The question was at which strain along [0001] under uniaxial stress the volume per atom of SiGe4Sn3 (P3m1) reaches 27.184 Å³, to within 0.010 Å³. I've tried to answer it with GFN1-xTB calculations in tblite. The set-up only allows runs at 0, +1, +2 and +3 %, so I can't check any intermediate values.

To begin with I did a run at +3 % and got 27.205 Å³. So far the value had come out too high. As stretching a crystal usually gives it more volume, the sensible next step was +1 %, and that run gave 27.072 Å³.

With the target somewhere between the values at +1 % and +3 %, the obvious next step was a run at +2 %. It came out at 27.150 Å³. None of the available settings gets within the tolerance. The target of 27.184 Å³ sits between the results for +2 % and +3 %, adjacent settings, and the better of them is +3 % with 27.205 Å³. A linear interpolation suggests the target would be reached at about +2.6 %.